Matching a required density within crystals of space group Pmmm

Which of 10 crystals of space group Pmmm has a density of 10.4 g/cm³, within 0.2 g/cm³? Density is calculated for one candidate at a time with LDA in GPAW.

Mean atomic mass of the candidates, known in advance:

```
candidate    mean atomic mass (u)
HfTi3Si4                     54.3
CoNiIrW                     123.4
K2PtSeS                      76.9
TiNbSi2                      49.2
TiTaNb2                     103.7
Si3GeO8                      23.7
Ti3NbSi4                     43.6
Ti3TaSi2Ge2                  65.7
Ti3NbSi2Ge2                  54.7
Ti3VSi2Ge2                   49.5
```

Earlier results for crystals of space group Pmmm show that those with a higher mean atomic mass mostly have a higher density. This guides the choice of candidates.

Candidate 1: Si3GeO8, result 4.8 g/cm³.

The value is too low. Ti3TaSi2Ge2, whose mean atomic mass is higher at 65.7 u, is calculated next and gives 7.4 g/cm³.

A straight line through the last two results puts the target at a mean atomic mass of about 114.2 u. Of the candidates left, CoNiIrW comes nearest, at 123.4 u, and it gives 16.9 g/cm³.

Linear estimate from the last two results: mean atomic mass ≈ 83.9 u. Nearest remaining candidate: K2PtSeS (76.9 u), result 5.4 g/cm³.

Fitting a straight line to the last two points gives a mean atomic mass of about 97.1 u. TiTaNb2, at 103.7 u, is the nearest match left. It yields 10.3 g/cm³.

This is the crystal being searched for, and the search ends.